Finding the strain along [010] under uniaxial stress at which RbTaO3 (C2/m) has a given volume per atom

Find the strain along [010] under uniaxial stress for which the volume per atom of RbTaO3 (C2/m) equals 16.603 Å³, within 0.010 Å³. The calculations use PET-OMAD-S and run in UPET. Calculations are available only at 0, +1.2, +2.4 and +3.6 %.

First, a run at 0 %. This gives 16.515 Å³. The value so far is too low. We know that stretching a crystal usually gives it more volume. So the next setting is +1.2 %, on the side this points to. It gives 16.599 Å³. That is within the tolerance, and no further run is needed.